**Finding a crystal with a given volume per atom among crystals of three elements**

This example searches among 12 crystals of three elements. The goal is a volume per atom of 19.51 Å³, within 0.70 Å³. Each run calculates one candidate with r2SCAN+rVV10 in VASP 6.6.1.

For every candidate we already know the mean atomic mass. The table gives it.

```
candidate	mean atomic mass (u)
MnCo2Ge (Heusler)	61.4
HfSnO4 (Pmn2_1)	60.2
Hg3Te2Se (P3m1)	156.0
Fe2CoPd (P3m1)	69.3
MgGeN2 (P3m1)	31.2
B2PN (Cm)	16.7
CdGeO2 (P4mm)	54.3
BaMgIn3 (I-4m2)	101.2
Ga4SbN3 (P3m1)	55.3
Cs2SeCl6 (Fm-3m)	61.9
TaMoN (P4/nmm)	97.0
ZnCdSe2 (P-3m1)	83.9
```

What do earlier results tell us? For crystals of three elements, the volume per atom is mostly larger when the mean atomic mass is higher. We pick candidates with this in mind.

1. We start with HfSnO4. The result is 12.21 Å³.
2. This is too low. So we pick a crystal with a higher mean atomic mass: TaMoN, with 97.0 u. It gives 12.33 Å³.
3. The result lies below the target. So we turn to BaMgIn3, which has a higher mean atomic mass of 101.2 u. Its value is 29.00 Å³.

The results so far and the search rule place the wanted mean atomic mass between 97.0 u and 101.2 u. None of the untried candidates has a mean atomic mass in that range. The closest result was that of TaMoN, at 12.33 Å³. The search ends here after three runs.